Calculations with WC in Elk 10.4.9 serve to establish the pressure at which TiPdGe (half-Heusler) attains a band gap of 0.76 eV, within 0.01 eV. Geometries were taken from a prior relaxation with PBEsol. The available runs are restricted to the settings 0, 5, 10 and 20 GPa.

The initial run is made at 0 GPa and gives 0.70 eV. Because the initial run was made at the extreme setting and its value was too low, the search could continue in one direction only. At 10 GPa the value is 0.76 eV. The result agrees with the target of 0.76 eV within the tolerance, so no further run is needed.